Determination of the biaxial strain in the (001) plane yielding a specified volume per atom for Zr2HfGeO8 (I-4)

For Zr2HfGeO8 (I-4), the biaxial strain in the (001) plane that brings the volume per atom to 10.83 Å³ within 0.01 Å³ was sought through calculations with PBEsol in CP2K. Only the values -1, -0.5, 0, +0.5 and +1 % can be sampled in the calculations.

Initially, a value of 10.90 Å³ was obtained at 0 %. The result up to this point was too high. This, together with the fact that stretching a crystal usually gives it more volume, led to -1 % being calculated next, and 10.76 Å³ was obtained. A linear estimate from the last two runs places the target near -0.50 %. The run was made at -0.5 %, the closest setting available, and gave 10.83 Å³. This result is within the tolerance, so the search was concluded.